# Setting share of In replaced by Al to reach a chosen volume per atom in GaIn4Sb3As2 (Cm)

The aim is to find the share of In replaced by Al at which GaIn4Sb3As2 (Cm) attains a volume per atom of 31.21 Å³ (tolerance 0.20 Å³). Calculations with PET-MAD-S 1.6 in UPET 0.3.1 are used to answer this. Calculations are available only at the following settings: 0, 37.5, 50, 87.5 and 100 %.

Starting at 50 %, the value obtained is 28.74 Å³. A second run is needed to find the direction, the first value being too low. It is made at 100 % and gives 26.66 Å³.

The previous step having gone the wrong way, the run at 0 %, on the opposite side, follows. It returns 31.08 Å³. The target is thereby reached within the tolerance, which ends the search after a total of three runs.